I search for the biaxial strain in the (001) plane that brings the density of ZrHfTi2Si8 (Amm2) to 5.140 g/cm³ ± 0.010 g/cm³, calculating with PET-OMat-S in UPET 0.3.1. Available settings: -2, -1, 0, +1 and +2 %. Calculations at other settings are not possible.

Starting at 0 %, I get 5.266 g/cm³.

So far the result is too high. Because stretching a crystal usually lowers its density, the next run used +1 %. It gives 5.203 g/cm³.

From a straight line through the last two points, the target lies at roughly +2.0 %. I use +2 % and get 5.140 g/cm³.

It matches the target of 5.140 g/cm³ within the tolerance. Search complete.